Out of 15 crystals of space group R3m that contain tellurium, we look for a crystal whose density comes to 3.7 g/cm³, allowing 0.2 g/cm³. Its density is computed candidate by candidate with PBEsol in VASP 6.6.1. The mean atomic mass is already known for every candidate, and the table below lists it.

```
candidate    mean atomic mass (u)
Ge4SnTe4Se                  99.86
MgTe                        75.95
Zn2Cd3Te5                  110.60
MnCdTeSe                    93.48
Pb2TeSe                    155.24
Hg4SnTeS4                  117.69
Zn3Cd2Te4Se                101.03
Pb4Te2SeS                  149.38
GeBiSbTe4                  130.54
Zn2Cd2TeS3                  72.42
In2TeC                      92.31
Na2Li2TeSe                  44.41
Cd4PbTe4Se                 124.62
Zn5Te4S                     86.94
Mg5Te4S                     66.40
```

For crystals of space group R3m that contain tellurium, earlier results suggest that the mean atomic mass and the density tend to rise together: a higher mean atomic mass mostly comes with a higher density. This guides the choice of candidates. We start with Zn3Cd2Te4Se, for which the calculation gives 5.7 g/cm³. Being above the target, the result points toward a lower mean atomic mass, so we calculate Mg5Te4S (66.40 u) and find 3.6 g/cm³. With that, the search is over, since this crystal matches the target within the tolerance after two runs.